# A screen of crystals of space group Cm for a chosen bulk modulus

To find which of 11 crystals of space group Cm reaches a bulk modulus of 151.61 GPa within 5.00 GPa, the candidates are calculated in turn with MACE-MPA-0+D3(BJ) in MACE.

The table below lists the formation energy of each candidate, taken from earlier calculations.

\begin{tabular}{lr}
\hline
candidate & formation energy (eV/atom) \\
\hline
Sc2TaNbO8 & -3.280 \\
GaB3PN3 & -0.413 \\
HfGe5N4O6 & -1.257 \\
BiSb3Te3Se3 & -0.247 \\
W2MoSe2S4 & -0.844 \\
Ga4Te3S & -0.406 \\
Sn3Se4S2 & -0.453 \\
Sn4Se5S3 & -0.461 \\
MgSn5O6 & -1.636 \\
MgZn2Be2O5 & -2.268 \\
ZnCd3TeSe2S & -0.548 \\
\hline
\end{tabular}

In earlier results for crystals of space group Cm, the bulk modulus mostly falls as the formation energy rises, so that a higher formation energy goes with a lower bulk modulus. The candidates are chosen accordingly.

The first candidate is MgZn2Be2O5, with a calculated bulk modulus of 144.17 GPa. Because the value is too low, the search turns to Sc2TaNbO8, which has a lower formation energy (−3.280 eV/atom). The calculation gives 155.86 GPa. The search is complete after two runs, because this crystal matches the target within the tolerance.